Among 11 crystals of the WC type that contain cobalt, one is sought whose volume per atom equals 12.67 Å³ to within 0.10 Å³. Candidates are calculated in turn with SevenNet-l3i5, using SevenNet 0.13.0. The following table gives the mean atomic mass of every candidate, which is available beforehand:

```json
[
  {"candidate": "AlCo", "mean atomic mass (u)": 43.0},
  {"candidate": "CoRh", "mean atomic mass (u)": 80.9},
  {"candidate": "TiCo", "mean atomic mass (u)": 53.4},
  {"candidate": "MnCo", "mean atomic mass (u)": 56.9},
  {"candidate": "FeCo", "mean atomic mass (u)": 57.4},
  {"candidate": "CoPd", "mean atomic mass (u)": 82.7},
  {"candidate": "CoNi", "mean atomic mass (u)": 58.8},
  {"candidate": "CoAg", "mean atomic mass (u)": 83.4},
  {"candidate": "CoCu", "mean atomic mass (u)": 61.2},
  {"candidate": "CoPt", "mean atomic mass (u)": 127.0},
  {"candidate": "CoIr", "mean atomic mass (u)": 125.6}
]
```

The choice follows a trend seen in earlier results for crystals of the WC type that contain cobalt, in which a higher mean atomic mass mostly goes with a larger volume per atom.

Starting with CoAg, one obtains a volume per atom of 14.59 Å³. Since the value is too high, AlCo is calculated next, its mean atomic mass (43.0 u) being lower. The result is 12.61 Å³. The search thus ends with this crystal, whose value matches the target of 12.67 Å³ within the tolerance.